To find the biaxial strain in the (11-20) plane that brings the in-plane stress of Zn5CdSeS5 (P3m1) to 1.036 GPa (within 0.200 GPa), I ran a series of MACE-MPA-0 calculations with MACE. You can't pick an arbitrary value here. Runs are possible only at -2, -1, +1 and +2 %.

The run at +2 % is the starting point, and it yields 2.232 GPa. At this point the result is too high. The physics helps here: more stretching needs more tensile stress. So −1 % is the sensible next step, and it returns −1.124 GPa. Fitting a straight line to the last two runs suggests +0.9 %. The closest setting on offer is +1 %, and the result is 1.127 GPa. This is within tolerance. The answer is +1 %, giving 1.127 GPa, found after three runs.